### Search among crystals of space group P-6m2 for a chosen density

The target is a density of 3.450 g/cm³, with a tolerance of 0.300 g/cm³. The candidates are 9 crystals of space group P-6m2. The density comes from LDA calculations in SIESTA 5.4.2, one crystal at a time. Each candidate is listed below with its mean atomic mass, which is already known.

| candidate | mean atomic mass (u) |
|---|---|
| InTe | 121.21 |
| Ta3CN2 | 97.15 |
| TaPBr | 97.28 |
| InB3N4 | 25.41 |
| Ag3Pd | 107.51 |
| GaBSbN | 54.08 |
| Sr2IBr3 | 90.31 |
| ReWS4 | 83.05 |
| TaTeS | 113.54 |

The choice is guided by earlier results for crystals of space group P-6m2. In these, a higher mean atomic mass mostly comes with a higher density.

The first candidate is InTe. Its density comes out at 5.921 g/cm³. The result is above the target. The next candidate should have a lower mean atomic mass. Ta3CN2, at 97.15 u, gives 15.192 g/cm³. Ta3CN2 did not behave as the rule of thumb expects. Its result went further from the target. So the mean atomic mass alone does not decide. Being above the target, this calls for a lower mean atomic mass. The next candidate is therefore InB3N4, whose mean atomic mass of 25.41 u leads to 3.662 g/cm³. This crystal is the match. The search took three runs.